Finding the share of W replaced by Mo that gives WO3 (P6/mmm) a target lattice parameter a

Which share of W replaced by Mo gives WO3 (P6/mmm) a lattice parameter a of 7.4927 Å, to within 0.0010 Å? Runs with MACE-MPA-0 in MACE settle the question. Only the settings 0, 33.3, 66.7 and 100 % are available for runs.

A first calculation at 66.7 % gives 7.4852 Å.

That is too low, and one run does not show which way to go, so the second run uses 100 %. It gives 7.4823 Å.

Since the result moved away from the target, you go the other way to 33.3 %. The result is 7.4930 Å.

The value is within the tolerance, and the search ends after three runs.

The table below lists every run described above, in the order in which they were made.

| share replaced (%) | a (Å) |
|---|---|
| 66.7 | 7.4852 |
| 100 | 7.4823 |
| 33.3 | 7.4930 |